# Searching crystals of space group Imm2 for a given minimum direct gap

Which of these 13 crystals of space group Imm2 reaches a minimum direct gap of 2.28 eV, within 0.08 eV? Candidates are calculated singly with LDA in VASP. All crystal structures had first been relaxed with r2SCAN.

The table below lists the mean atomic mass of each candidate, known in advance.

```
candidate,mean atomic mass (u)
Cd3Te2Se,111.90
GaInCu2O4,46.95
CsRbPdIBr5,94.58
Cd3SeS2,80.05
Zr2SiGeO8,34.26
Na5LiC6,16.16
SiGeSn2O8,38.84
Sn2SeS3,68.76
Al2Ga3P5,41.80
ZnCd2Te2Se,104.06
YScInN3,48.45
CsRbPdBr5F,82.59
HfSi2PbO8,47.49
```

Guide: in earlier results for crystals of space group Imm2, the minimum direct gap is mostly smaller where the mean atomic mass is higher.

First, CsRbPdBr5F. Its minimum direct gap comes out as 0.70 eV. To bring the value up, we choose a lower mean atomic mass. Zr2SiGeO8 has 34.26 u and gives 2.26 eV. The search ends here: this crystal is the one sought, after two runs.